My target is a strain normal to the plane of 1.94 % for GeSn (zinc blende), with a tolerance of 0.20 %. I vary the biaxial strain in the (001) plane and calculate each setting with GFN1-xTB in tblite 0.8.0. I have set up calculations at -1.6, -0.8, +0.8 and +1.6 % only. Settings between these values are not possible.

At −0.8 % I get 1.02 %.

The value so far was too low. Since a crystal that is stretched in a plane usually gets thinner across it, I moved to −1.6 %, on the side this points to, and obtained 2.05 %. With that, the target of 1.94 % is met within the tolerance, after two runs in total.